# Finding the biaxial strain in the (10-10) plane at which AlIn3N4 (R3m) has the wanted mean nearest-neighbour distance

At which biaxial strain in the (10-10) plane does AlIn3N4 (R3m) reach a mean nearest-neighbour distance of 2.0423 Å, within 0.0010 Å? We settle this with PBEsol calculations done in VASP 6.6.1. The available settings are -3, -2, -1 and 0 %, and any answer must come from this list.

Our first calculation was done at −3 %. It gives 2.0270 Å. Our current value was too low. Physics helps here: stretching a crystal usually moves its atoms apart. That fixes the side of the next setting, −2 %, and the run there gave 2.0346 Å. From a linear estimate through the last two points, the target lies near −1.0 %. We ran the closest available setting, −1 %, and obtained 2.0427 Å. This lies close enough to the target value of 2.0423 Å, so no further runs are needed.